Among 13 films with (11-20) faces, a crystal with an electron affinity of 1.41 eV, within 0.05 eV, was sought. Candidates were calculated one after another using HSE06+D3(BJ) in VASP 6.6.1. These calculations started from structures that had already been relaxed with PBE.

The following values of band gap, one per candidate, came from earlier calculations.

| candidate | crystal structure | film | band gap (eV) |
|---|---|---|---|
| ZnCd2S3(11-20) | P3m1 | 4.1 Å | 3.3 |
| Al2AsP(11-20) | R3m | 7.9 Å | 2.0 |
| Sr2AgAuBi2(11-20) | P-6m2 | 9.8 Å | 0.7 |
| Al2Ga2InAs5(11-20) | R3m | 8.2 Å | 1.8 |
| Na6BiSb(11-20) | P-6m2 | 13.6 Å | 0.4 |
| CdHgSeS(11-20) | P3m1 | 8.6 Å | 2.0 |
| ZnCdTe2(11-20) | R3m | 9.0 Å | 2.3 |
| AlGaBiSb(11-20) | R3m | 6.7 Å | 0.3 |
| In2SbAs(11-20) | R3m | 9.1 Å | 1.2 |
| GaAgSbCl(11-20) | R3m | 4.4 Å | 2.8 |
| GdInN2(11-20) | R-3m | 5.2 Å | 0.2 |
| CuCl(11-20) | wurtzite | 7.6 Å | 3.1 |
| LiCl(11-20) | wurtzite | 5.9 Å | 7.1 |

Among films with (11-20) faces, a larger band gap had mostly gone with a smaller electron affinity in earlier results, and the choice was guided by this. The first calculation, for AlGaBiSb(11-20), gave 4.49 eV. Since the last result exceeded the target, ZnCd2S3(11-20) was tried next, as its band gap of 3.3 eV was larger. It gave 3.40 eV. Being too high, the value called for a crystal with a larger band gap. LiCl(11-20), at 7.1 eV, was chosen and gave 1.40 eV. Its result lay close enough to the target of 1.41 eV, so this was the crystal that was looked for.